The basal-plane Drude plasma energy of TaB2 (P6/mmm) as a function of pressure: locating the target

For TaB2 (P6/mmm), we are looking for the pressure that gives a basal-plane Drude plasma energy of 8.944 eV within 0.008 eV. Each run is a PBE calculation in Quantum ESPRESSO. The available settings are 0, 2, 4 and 6 GPa, and nothing in between can be run.

At 0 GPa, the starting point, the result is 8.893 eV. A value that is too low from the very end of the range narrows things down to one side. Our next run therefore used 4 GPa, and it returned 8.994 eV. The linear estimate from the two most recent runs is about 2.0 GPa, so we went to the nearest available setting, 2 GPa. That gives 8.947 eV. With that inside the tolerance, we can stop. The search used three runs altogether.